We sought, among 13 crystals that contain silicon, a crystal with a minimum direct gap of 2.55 eV to within 0.20 eV. Candidates were calculated one after another with PBEsol using FLEUR. These calculations were performed on structures relaxed earlier with r2SCAN. The following table gives the known mean atomic mass of each candidate.

| candidate | structure | mean atomic mass (u) |
|---|---|---|
| Zn3SiGe2N6 | C2/m | 37.8 |
| SrAlSiH | P3m1 | 35.9 |
| Si3CO8 | C2/m | 18.7 |
| SiGe3 | P-4m2 | 61.5 |
| Si5Ge3 | Cmm2 | 44.8 |
| ZnSiO3 | R-3 | 28.3 |
| Si7Sn | Pmm2 | 39.4 |
| Si2Ge | Imm2 | 42.9 |
| ZnSiO3 | Imm2 | 28.3 |
| CdCu2SiSe4 | I-42m | 72.9 |
| Sr2SiO4 | I4/mmm | 38.2 |
| CrSi2 | P6_422 | 36.1 |
| AlSiP | P3m1 | 28.7 |

Among crystals that contain silicon, a higher mean atomic mass has mostly been found together with a smaller minimum direct gap in earlier results, and the selection of candidates was guided accordingly. For Si5Ge3, the first candidate, the calculation yields 0.32 eV. Since the result is too low, Si3CO8, whose mean atomic mass is lower at 18.7 u, was calculated next, giving 3.24 eV. As the result exceeds the target, we turned to a crystal with a higher mean atomic mass, namely ZnSiO3 (Imm2) (28.3 u), which yields 2.57 eV. As this value matches the target within the tolerance, the search ends with this crystal, after three runs in total.